We search 12 crystals that contain carbon for an elastic constant C12 of 191.2 GPa, allowing 5.0 GPa either way. One candidate at a time, the elastic constant C12 is calculated with GFN1-xTB in tblite. From earlier calculations, we already know the mean nearest-neighbour distance of each candidate. The table below lists these values.

```
candidate         mean nearest-neighbour distance (Å)
TiC (rock salt)                                 2.140
LiCdC12 (P6/mmm)                                1.651
Ge3C (P-6m2)                                    2.144
Ge4C (I-4m2)                                    2.300
HfTi3CN3 (P4mm)                                 2.057
LiZnC12 (P6/mmm)                                1.638
Si3SnC4 (P-43m)                                 1.945
V4C3N (Pm-3m)                                   2.053
LiHgC12 (P6/mmm)                                1.668
Si7GeSnC7 (P3m1)                                1.969
TiSi3C4 (P3m1)                                  1.922
Ge3C (P6_3mc)                                   2.173
```

When choosing among crystals that contain carbon, it helps that a larger mean nearest-neighbour distance has mostly gone with a lower elastic constant C12 in earlier results for such crystals. We let this guide the search.

1. We begin with Ge4C, which gives 50.0 GPa.
2. Too low. The next candidate should have a smaller mean nearest-neighbour distance, so we pick LiHgC12, with 1.668 Å, and get 180.2 GPa.
3. The result is below the target. We therefore move to a smaller mean nearest-neighbour distance and try LiZnC12 (1.638 Å), which gives 192.9 GPa.

This is the crystal that meets the target, found after three runs.